The question here is at which pressure the mean nearest-neighbour distance of CaCN2 (R-3m) reaches 1.528 Å, within 0.001 Å. We answer it with PBE calculations in CP2K. We can run the calculation at 0, 2, 4, 6 and 8 GPa, and at no other setting.

The search begins at 0 GPa, with a result of 1.551 Å. The result so far is too high, and pressure usually brings the atoms closer together. On that basis the search continues with 2 GPa, which returns 1.542 Å.

A linear estimate from the last two runs puts the target near 5.1 GPa. We run at 6 GPa, the closest setting available, and get 1.528 Å. This meets the target of 1.528 Å within the tolerance, so no further runs are needed.